Using HSE06 in VASP 6.6.1, I calculate the formation energy of 11 crystals that contain nitrogen one at a time until one gives 0.40 eV/atom within 0.07 eV/atom. The mean nearest-neighbour distance of each candidate is known from earlier calculations and is listed below.

| candidate | structure | mean nearest-neighbour distance (Å) |
|---|---|---|
| Al4SeCN2 | I-42m | 1.9942 |
| Na4P3C4N | Pmm2 | 1.8676 |
| Al2InSi3C3N3 | P31m | 1.8594 |
| AlGaIn2N4 | Cmmm | 2.0809 |
| YMgNO | P4/mmm | 2.2488 |
| CdCN2 | R-3m | 1.5159 |
| CdHg2C3N6 | C2/m | 1.5248 |
| Li4IN | R-3m | 2.1511 |
| Sc3Ga5N8 | I-4m2 | 1.9866 |
| NaN3 | R-3m | 1.5103 |
| AlCdNO | Pmc2_1 | 1.9225 |

I chose candidates with this in mind: among crystals that contain nitrogen, earlier results show that the formation energy is mostly lower where the mean nearest-neighbour distance is larger. My first calculation is for AlGaIn2N4 and gives -0.06 eV/atom. The last result falls short, so I turn to Sc3Ga5N8, whose mean nearest-neighbour distance of 1.9866 Å is smaller. This gives -0.96 eV/atom. Contrary to the rule of thumb, Sc3Ga5N8 took the value further from the target. The mean nearest-neighbour distance clearly does not decide everything, and I go on. Since the value is below the target, I choose CdHg2C3N6, whose mean nearest-neighbour distance is smaller at 1.5248 Å. Its result is 0.37 eV/atom. So this crystal is the one I was looking for, found after three runs.